At which biaxial strain in the (0001) plane does the minimum direct gap of ScGaIn2O6 (R3) come to 2.290 eV, within 0.020 eV? This question is answered here with PBE calculations in VASP. Only the settings -2, -1, 0, +1 and +2 % were available for the runs.

At 0 %, the first calculation gives 2.380 eV. As the value so far is too high and one run gives no direction, a second calculation at +1 % was carried out, with the result 2.276 eV. Since this result lies within the tolerance, the search was complete after two runs.